# Finding the biaxial strain in the (100) plane that gives Cd4HgSe5 (I-4m2) the wanted band gap

At what biaxial strain in the (100) plane does Cd4HgSe5 (I-4m2) reach a band gap of 0.475 eV, within 0.010 eV? To find out, I run calculations with r2SCAN in VASP. For reference, the settings that can be run are 0, +1, +2 and +3 %. Values in between cannot be computed directly.

The run at 0 % comes out at 0.623 eV. The starting point was the extreme setting, and the value it produced was too high. Because no setting lies further out, the remaining candidates are all on one side. Running +1 % gives 0.548 eV.

A straight line through the last two runs reaches the target at about +2.0 %. The nearest available setting is +2 %, which gives 0.469 eV. With this result inside the tolerance, the search is complete after three runs.